I wanted to know at which biaxial strain in the (001) plane the strain normal to the plane of K4Li2AsP (Amm2) reaches 1.0 %, within 0.2 %. I answered this with calculations using optB88-vdW in SIESTA 5.4.2. The answer has to come from runs at -3, -1.5, +1.5 and +3 %, as I cannot run at any other setting.

The first run, at +1.5 %, gives -1.0 %. So far the value is too low. Since a crystal that is stretched in a plane usually gets thinner across it, I moved to -3 %, which gives 1.9 %.

A straight line through the two latest runs points to about -1.6 %. The nearest available setting is -1.5 %, where I obtained 0.9 %. I accepted this value, since it lies within the tolerance, and made no further runs.